This search covers 8 crystals of space group Cmce. The goal is a formation energy of −1.883 eV/atom within 0.040 eV/atom, and candidates are calculated one after another using PBE+U in VASP.

The table below gives the known mean atomic mass of each candidate.

| candidate | mean atomic mass (u) |
|---|---|
| CsSrCoO3 | 54.58 |
| KSrCoO3 | 38.94 |
| CsCoO2 | 55.96 |
| Ca2V2CoO8 | 28.38 |
| Eu5Bi2P2 | 137.75 |
| NaSrCrO3 | 35.10 |
| KSrVO3 | 37.61 |
| RbSrCoO3 | 46.67 |

For crystals of space group Cmce, previous results indicate that the formation energy mostly rises with the mean atomic mass: a higher mean atomic mass tends to mean a higher formation energy. The choice of candidate follows this trend.

The first candidate is NaSrCrO3, and its formation energy comes out at −2.257 eV/atom. The result falls short, so we pick CsCoO2, with a higher mean atomic mass of 55.96 u. Its result is −1.530 eV/atom. According to a straight line through the two most recent results, the target corresponds to a mean atomic mass of about 45.83 u. The candidate closest to this value is RbSrCoO3, with 46.67 u, and it produces −2.044 eV/atom. A straight line through the last two results suggests a mean atomic mass near 49.58 u. CsSrCoO3, at 54.58 u, is the nearest remaining candidate and yields −1.999 eV/atom. Result of the search: no match. The values computed so far, read against the search rule, place the required mean atomic mass between 54.58 u and 55.96 u. None of the candidates we have not yet tried lies in that range. The value for CsSrCoO3, −1.999 eV/atom, was the closest.